Finding the strain along [010] under uniaxial stress that gives BaSrHf2O6 (P4/mmm) a chosen volume per atom

Here the task is to find the strain along [010] under uniaxial stress that brings the volume per atom of BaSrHf2O6 (P4/mmm) to 14.582 Å³, with a tolerance of 0.010 Å³. The runs are done with SevenNet-0 in SevenNet. The runs I have available cover -2, -1, 0, +1 and +2 % and nothing in between.

At 0 % I obtain 14.511 Å³.

So far the result is too low, and I know that stretching a crystal usually gives it more volume. That points me to +1 %. It gives 14.581 Å³.

The result lies within the tolerance of the target, so I am done after two runs.